Using CP2K and PBE, we look for the pressure at which the calculated minimum direct gap of Ca2ClF3 (R3m) equals 6.19 eV, allowing a deviation of 0.02 eV. You are limited to the settings 0, 2, 4 and 6 GPa, and no runs can be made at values in between.

A first run at 0 GPa gives a value of 5.84 eV. Run one took an extreme setting and fell short. Settings on one side are all that is left. Trying 4 GPa gives 6.20 eV.

This lies within the tolerance of the target, so the search ends here. Interpolated between the runs, the setting for exactly 6.19 eV comes out at around 3.89 GPa.